### Biaxial strain in the (001) plane needed to reach a target band gap for Hf2S3O (P2_1)

At which biaxial strain in the (001) plane does the band gap of Hf2S3O (P2_1) reach 1.36 eV, within 0.01 eV? Calculations with PBE in GPAW 26.7.0 answer this. Sampling is restricted to -2.4, -1.2, 0, +1.2 and +2.4 %, with nothing in between.

With 0 % as the starting point, the value is 1.31 eV. With the value below target and no direction yet known, a run at −1.2 % follows and yields 1.33 eV. By a linear estimate, the target lies at about −3.0 %. Running at the nearest setting, −2.4 %, yields 1.36 eV. This falls within the tolerance, so the search for 1.36 eV ends with three runs.